Determination of the pressure at which CdSe (wurtzite) attains a specified longitudinal speed of sound

The aim is to find the pressure at which CdSe (wurtzite) has a longitudinal speed of sound of 3.846 km/s, to within 0.010 km/s. Calculations were performed with PBEsol using VASP 6.6.1. Calculations are available only at the following settings: 0, 2, 4 and 6 GPa.

The search begins at 0 GPa, where the result is 3.574 km/s. A value that is too low at the outermost setting leaves only one direction open. This was the outcome of the first run, and the search continued with 2 GPa, which gave 3.679 km/s. On a straight line through the last two results, the target lies at approximately 5.2 GPa. At 6 GPa, the closest available setting, the value is 3.843 km/s. The result is close enough to 3.846 km/s, so no further runs are needed. The search took three runs.

A complete list of the runs described above follows, arranged in the order of execution.

| pressure (GPa) | longitudinal speed of sound (km/s) |
|---|---|
| 0 | 3.574 |
| 2 | 3.679 |
| 6 | 3.843 |